Locating a crystal of specified effective electron mass among crystals that contain aluminium

This entry seeks a crystal with an effective electron mass of 0.207 mₑ, within 0.020 mₑ, among 12 crystals that contain aluminium. Each candidate is calculated in turn with LDA, using SIESTA. Structural relaxation had been carried out earlier with PBEsol. Earlier calculations give the band gap of every candidate, as set out in the following table.

| candidate | structure | band gap (eV) |
|---|---|---|
| AlGaIn4N6 | P3m1 | 0.3 |
| Al4GaN5 | R-3m | 3.0 |
| Al2InAs2P | I-4m2 | 1.2 |
| ScAlN2 | Pna2_1 | 2.4 |
| Al5GaN6 | P31m | 4.0 |
| YAlGa2N4 | Pm | 1.3 |
| GaAl3N4 | Pm | 3.7 |
| AlGaIn4P6 | P3m1 | 0.6 |
| AlGa5N6 | R3 | 2.4 |
| Al2InSbAs2 | I-4m2 | 0.6 |
| Al3Ga2As4N | I-4m2 | 0.4 |
| Al2InSb3 | I-4m2 | 0.7 |

Earlier results for crystals that contain aluminium show that those with a larger band gap mostly have a larger effective electron mass. This guides the choice of candidate. AlGaIn4P6 is taken first. Its effective electron mass is 0.107 mₑ. The value lies below the target, so Al2InAs2P, whose band gap of 1.2 eV is larger, is calculated next, giving 0.106 mₑ. With Al2InAs2P, the search moves away from the target despite the rule of thumb, indicating that more than the band gap matters. With the result below the target, YAlGa2N4 follows, having a band gap of 1.3 eV, which is larger. Its result is 0.192 mₑ. As the value meets the target of 0.207 mₑ within the tolerance, the search ends with this crystal.